# Finding a crystal of chosen mean nearest-neighbour distance among crystals of space group Imma

Calculations with PET-OMat-S in UPET are run on one candidate at a time to find which of 16 crystals of space group Imma has a mean nearest-neighbour distance of 2.2259 Å, within 0.0400 Å. Each candidate's mean atomic mass is known in advance:

<table>
<tr><th>candidate</th><th>mean atomic mass (u)</th></tr>
<tr><td>AlCuRu</td><td>63.87</td></tr>
<tr><td>Fe2RuSn3</td><td>94.81</td></tr>
<tr><td>ZnSiH6</td><td>12.44</td></tr>
<tr><td>ZnAlInO4</td><td>38.74</td></tr>
<tr><td>FeCoB2</td><td>34.10</td></tr>
<tr><td>ZnInPt</td><td>125.09</td></tr>
<tr><td>PtSnSe4</td><td>104.95</td></tr>
<tr><td>TiTaC2</td><td>63.21</td></tr>
<tr><td>TiNbC2</td><td>41.20</td></tr>
<tr><td>TiZnNiO4</td><td>33.71</td></tr>
<tr><td>Si2C</td><td>22.73</td></tr>
<tr><td>FeRu2Sn3</td><td>102.35</td></tr>
<tr><td>MgZnSe2</td><td>61.91</td></tr>
<tr><td>Sn</td><td>118.71</td></tr>
<tr><td>MnFeNi5Pt</td><td>74.92</td></tr>
<tr><td>ZrVW</td><td>108.67</td></tr>
</table>

Earlier results suggest that, within crystals of space group Imma, the mean nearest-neighbour distance is mostly larger where the mean atomic mass is higher. This informs the next choice.

The search starts with AlCuRu, which gives 2.5377 Å. That is too high. The next candidate has a lower mean atomic mass: ZnAlInO4 (38.74 u), which gives 1.9924 Å. The straight line through the two latest results meets the target at a mean atomic mass near 49.50 u. The next candidate, TiNbC2 (41.20 u), returns 2.2018 Å. This crystal is the one sought, and the search ends.